Task: find the biaxial strain in the (001) plane at which the strain normal to the plane of MoGe2 (I4/mmm) reaches 0.49 %, within 0.05 %. Calculations with PBEsol in GPAW answer this. Runs are possible only at -1, -0.5, +0.5 and +1 %.

Run one: -0.5 %, giving 0.24 %. Current value: too low. It is known that a crystal that is stretched in a plane usually gets thinner across it. Accordingly, -1 % comes next and gives 0.50 %. Close enough to 0.49 %. The search stops after two runs. For exactly 0.49 %, interpolation between runs gives about -0.981 %.